### Finding the share of S replaced by Te that gives HfS2 (CdI2 type) its wanted lattice parameter a

At which share of S replaced by Te does the lattice parameter a of HfS2 (CdI2 type) reach 3.662 Å, within 0.020 Å? Calculations with rVV10 in the unnamed code answer this. The available runs use 0, 25, 62.5, 87.5 and 100 %, and nothing lies in between.

The search begins at 62.5 %, which gives 3.861 Å. This is too high, and a single run does not show which way to go. A second run at 0 % gives 3.668 Å. The result falls within the tolerance, which completes the search.